# A hunt through crystals that contain gallium for a target effective electron mass

Which of 11 crystals that contain gallium has an effective electron mass of 0.17 mₑ, within 0.01 mₑ? To find out, we calculate the effective electron mass with PBEsol in the unnamed code, one candidate at a time. The table below collects the band gap of each candidate, taken from earlier calculations.

```
candidate            band gap (eV)
YSc8Ga2InN12 (C2/m)           0.35
Gd2AlGaO6 (Cm)                1.21
Al2GaInSb2AsP (Cm)            0.57
Ba2GaIn3O8 (P3)               1.62
ScAlGa4In2Se12 (P1)           0.61
Al2Ga2Sb3As (Cm)              0.33
Sc3ZnGaCdO8 (R3m)             2.67
ScAlGa2O6 (P-6m2)             2.57
Ga3CuP2Se2 (P-4m2)            0.44
AlGaInAs3 (Imm2)              0.45
GaI3O9 (P6_3)                 3.11
```

Among crystals that contain gallium, a larger band gap has mostly gone together with a larger effective electron mass in earlier results. That helps decide which candidate to try.

We start with Gd2AlGaO6, which comes out at 0.42 mₑ. The value lies above the target. A crystal with a smaller band gap should help, so Al2Ga2Sb3As (0.33 eV) is next, giving 0.05 mₑ. The last two results, joined by a straight line, reach the target at a band gap of about 0.62 eV. Among the remaining crystals, ScAlGa4In2Se12 is nearest with 0.61 eV, giving 0.18 mₑ. That settles it: this crystal is the one we were after.